We want a net spin moment per atom of 2.277 μB for MnFe2Co (P4mm), within 0.005 μB. The setting to change is the share of Co replaced by Ni. All runs are PBEsol calculations in SIESTA. Before these calculations, all structures had been relaxed with r2SCAN. The available settings are 0, 25, 50, 75 and 100 %. Runs at any other setting are not possible.

The first setting is 50 %. It gives 2.341 μB. This is too high. One run does not show which way to go, so we try 0 %. It gives 2.349 μB.

The last step went the wrong way. So we go to the other side, to 100 %. It gives 2.254 μB. The linear estimate from the last two runs is about 76 %. The closest setting we can use is 75 %. There the result is 2.278 μB. It is within the tolerance. So four runs were enough to reach the target.